### Looking through crystals that contain silver for the right c-axis Drude plasma energy

Among 8 crystals that contain silver, we are looking for a c-axis Drude plasma energy of 2.6 eV, within 0.1 eV, calculating one candidate after another with PBE in VASP 6.6.1.

The table below collects the Fermi velocity of each candidate, taken from earlier calculations.

```
candidate  structure  mean Fermi velocity (×10⁵ m/s)
NiAgIr2         P4mm                             2.9
ScAg2         I4/mmm                             5.0
LuAg2         I4/mmm                             6.6
YAg2          I4/mmm                             5.6
Al3Ag         P4/mmm                            10.9
In3Ag         P4/mmm                             9.7
AlCoAgPt        P4mm                             2.7
TiCoNiAg        P4mm                             2.6
```

Among crystals that contain silver, a higher Fermi velocity has mostly gone with a higher c-axis Drude plasma energy in earlier results, so that is our guide here.

Starting with YAg2, we get a c-axis Drude plasma energy of 4.2 eV. Too high. Going to a lower Fermi velocity, we tried TiCoNiAg (2.6 ×10⁵ m/s) and got 2.7 eV. That matches the target of 2.6 eV, so this crystal is our answer and the search is done.